### The longitudinal speed of sound of AlIn3O6 (R3) as a function of share of In replaced by Ga: locating the target

This part of the work searches over share of In replaced by Ga for AlIn3O6 (R3) until its longitudinal speed of sound matches 6.587 km/s to within 0.070 km/s, using MACE-MPA-0 calculations in MACE. The available settings are 0, 33.3, 66.7 and 100 %, and nothing in between can be run.

We started at 0 % and got 6.383 km/s. A value that is too low from the very end of the range narrows things down to one side. Our next run therefore used 33.3 %, and it returned 6.582 km/s. That result falls inside the tolerance, which completes the search.